Search log for MgGeP2 (I-42d): which share of P replaced by As gives a lattice parameter c of 10.75 Å, with a tolerance of 0.03 Å? Each point is a PBE calculation in GPAW. Of all possible settings, only 0, 25, 50, 75 and 100 % can be used in a run.

The search starts at 100 %, which gives 11.28 Å. With the starting run at the edge of the range and its value too high, all remaining candidates lie on one side. Result for 50 %: 11.02 Å. That step went the right way but not far enough, so the next run goes further, to 25 %. It gives 10.88 Å. Fitting a straight line to the last pair of runs points to about 2 %. At 0 %, the nearest setting on offer, the result is 10.75 Å. That is within tolerance, so the search stops here.

Below is the full list of runs, kept in the order in which they were done.

```
share replaced (%)  c (Å)
100                 11.28
50                  11.02
25                  10.88
0                   10.75
```